Which of 13 crystals of space group C2 has a volume per atom of 26.9 Å³, within 0.8 Å³? To answer this, the candidates are calculated one at a time with PBEsol in Quantum ESPRESSO.

The following table gives the mean atomic mass of every candidate. This property is known in advance.

```json
[
  {"candidate": "ZrSi2Ge3N8", "mean atomic mass (u)": 34.1},
  {"candidate": "Al2GaIn2Sb5", "mean atomic mass (u)": 96.2},
  {"candidate": "ZrSi3O8", "mean atomic mass (u)": 25.3},
  {"candidate": "Ga5As3N2", "mean atomic mass (u)": 60.1},
  {"candidate": "In5As3P2", "mean atomic mass (u)": 86.1},
  {"candidate": "ScGaSi2O7", "mean atomic mass (u)": 25.7},
  {"candidate": "Si6GeC5", "mean atomic mass (u)": 25.1},
  {"candidate": "LaYNb2O8", "mean atomic mass (u)": 45.1},
  {"candidate": "ScAlSi2O7", "mean atomic mass (u)": 21.8},
  {"candidate": "In5CuTe8", "mean atomic mass (u)": 118.5},
  {"candidate": "ScInSi2O7", "mean atomic mass (u)": 29.8},
  {"candidate": "Si6Ge5C", "mean atomic mass (u)": 45.3},
  {"candidate": "W2MoSi3Ge3", "mean atomic mass (u)": 85.1}
]
```

Earlier results for crystals of space group C2 show that those with a higher mean atomic mass mostly have a larger volume per atom. This guides the choice.

The search begins with ScInSi2O7, which gives 11.7 Å³.

This falls short of the target. The next crystal, Al2GaIn2Sb5, has a higher mean atomic mass of 96.2 u. Its result is 30.9 Å³.

A linear estimate from the last two results places the target near a mean atomic mass of 82.4 u. The closest remaining candidate is W2MoSi3Ge3 (85.1 u). It gives 14.1 Å³.

By a linear estimate, the target needs a mean atomic mass of about 93.6 u. Among the remaining crystals, In5As3P2 is closest (86.1 u). It gives 27.0 Å³.

This crystal fits. Four runs were made in all.